Suppose we need the density of SiO2 (Fd-3m) to be 2.573 g/cm³, to within 0.040 g/cm³. At which share of Si replaced by Ge does that happen? Calculations with MACE-MPA-0 in MACE 0.3.16 can tell us. You cannot pick any value you like here. Runs are possible at 0, 25, 50, 75 and 100 %, and at no other settings.

The first calculation, at 25 %, gives 2.163 g/cm³. Since the result is too low and a single run cannot show the direction, we try 50 % next, which gives 2.376 g/cm³. A straight line through the last two runs reaches the target at about 73 %. The nearest available setting is 75 %, which gives 2.558 g/cm³. That is within the tolerance of the target, so the search is finished.

Below, each run from the steps above appears once, in the same order as in the text.

```
share replaced (%),density (g/cm³)
25,2.163
50,2.376
75,2.558
```